**Strain along [010] under uniaxial stress required for a target transverse strain in HfTiCN (Cm)**

The strain along [010] under uniaxial stress that brings the transverse strain of HfTiCN (Cm) to 0.26 % ± 0.03 % is sought, using PBEsol in VASP 6.6.1. Runs are possible only at -1.5, -0.75, +0.75 and +1.5 %.

The first run, at +1.5 %, gives −0.32 %. A crystal that is stretched in one direction usually shrinks across it. As the value is too low, −0.75 % is the next setting to try. It gives 0.16 %. A linear estimate from the last two runs puts the target at about −1.22 %. The run at −1.5 %, the closest setting, gives 0.33 %. Look at −1.5 % and −0.75 %. No other setting lies between them. The target of 0.26 % falls between their results. But both results miss the tolerance. So the search ends with −1.5 % as the closest, at 0.33 %. Drawing a straight line between the two results gives about −1.19 %.